# Searching crystals that contain selenium for a target net spin moment per atom

The target is a net spin moment per atom of 0.834 μB, with a tolerance of 0.030 μB. There are 8 crystals that contain selenium to choose from. Each net spin moment per atom comes from an r2SCAN calculation in VASP. The structures used here come from an earlier relaxation with rev-vdW-DF2. Earlier calculations give the density of states near the Fermi level for every candidate. They are listed here.

| candidate | structure | DOS within 0.2 eV of the Fermi level (states/eV per atom) |
|---|---|---|
| NbVSe2S2 | P-3m1 | 0.54 |
| Mn2TeSe | P4mm | 0.81 |
| CrTl2Co3Se4 | P-4m2 | 0.80 |
| HfVSe2S2 | P-3m1 | 0.27 |
| ReSnSe4 | P2/m | 0.41 |
| ReMoTeSe3 | P3m1 | 0.36 |
| FeWSeS3 | P3m1 | 0.41 |
| Cr2TeSe | P4mm | 0.46 |

Earlier results for crystals that contain selenium show a trend. Those with a higher density of states near the Fermi level mostly have a larger net spin moment per atom. This trend guides the choice of candidates.

1. The first crystal tried is HfVSe2S2, with a net spin moment per atom of 0.177 μB.
2. The value falls short of the target. The search moves to a higher density of states near the Fermi level. NbVSe2S2 has 0.54 states/eV per atom and gives 0.202 μB.
3. This lies below the target. Next is Mn2TeSe, whose density of states near the Fermi level is higher, at 0.81 states/eV per atom. Its result is 1.205 μB.
4. The result is above the target. The next candidate should have a lower density of states near the Fermi level. That is CrTl2Co3Se4, at 0.80 states/eV per atom, which gives 0.840 μB.

This crystal reaches 0.834 μB within the tolerance. The search stops here.